### Reaching a target mean nearest-neighbour distance in TiSiC2 (R3m) by varying the strain along [0001] under uniaxial stress

The question: at which strain along [0001] under uniaxial stress does the mean nearest-neighbour distance of TiSiC2 (R3m) reach 1.925 Å, within 0.001 Å? Calculations with r2SCAN+D3(BJ)-ATM in the unnamed code answer it. Only the settings -1.6, -0.8, 0, +0.8 and +1.6 % are open to us.

The search starts at −0.8 %, which gives 1.920 Å.

At this point the value is too low. A known fact helps here: stretching a crystal usually moves its atoms apart. It points the search toward 0 %. The value for 0 % is 1.925 Å. This falls within the tolerance. No further runs are needed.